### Which of the crystals of three elements has the minimum direct gap we want

Out of 8 crystals of three elements, we want the one with a minimum direct gap of 2.34 eV, give or take 0.07 eV. Each candidate gets its own r2SCAN run in the unnamed code. One thing to know: the crystal structures came from an earlier relaxation with PBE.

First, the mean atomic mass. We already have it for all of them:

| candidate | structure | mean atomic mass (u) |
|---|---|---|
| Zn3GeO4 | R3m | 41.60 |
| LiAgF2 | Pmn2_1 | 38.20 |
| Mg3Cd2O5 | Immm | 37.77 |
| AlInAs2 | R3m | 72.91 |
| Si7Ge8Sn | Cm | 56.02 |
| Zn6GeO7 | C2/m | 41.21 |
| Si4PbC5 | R3m | 37.96 |
| ScTaO4 | Cmc2_1 | 48.32 |

For crystals of three elements, a higher mean atomic mass mostly goes with a smaller minimum direct gap. That is what earlier results show. So it guides our choice. For LiAgF2, the minimum direct gap is 2.10 eV. That's our starting point. Too low. So next we want a lower mean atomic mass. That's Mg3Cd2O5, at 37.77 u. It gives 2.32 eV. That is within the tolerance of the target. So we have found it, after two runs.